The goal is a crystal with a density of 3.2 g/cm³. A deviation of up to 0.1 g/cm³ is accepted. There are 10 crystals of space group R-3 that contain oxygen to choose from. We calculate them one by one with r2SCAN in VASP. The table below gives the known mean atomic mass of each candidate.

| candidate | mean atomic mass (u) |
|---|---|
| La2ScAlO6 | 45 |
| GaInO3 | 47 |
| RbSn2P3O12 | 34 |
| CaMnC2O6 | 22 |
| ZnSnO3 | 46 |
| KAlC2O6 | 19 |
| CrGeO3 | 35 |
| InTlB2O6 | 44 |
| La2CdNiO6 | 54 |
| MgGeO3 | 29 |

Among crystals of space group R-3 that contain oxygen, earlier results link a higher mean atomic mass to a higher density in most cases. This guides the search.

First comes InTlB2O6. Its result is 6.6 g/cm³.

Too high. The next candidate should have a lower mean atomic mass. KAlC2O6, at 19 u, gives 2.7 g/cm³.

From the last two results, a linear estimate gives a mean atomic mass of about 22 u. Among the remaining crystals, CaMnC2O6 is nearest, at 22 u. The calculation gives 3.2 g/cm³.

This is the crystal that was looked for. The search took three runs.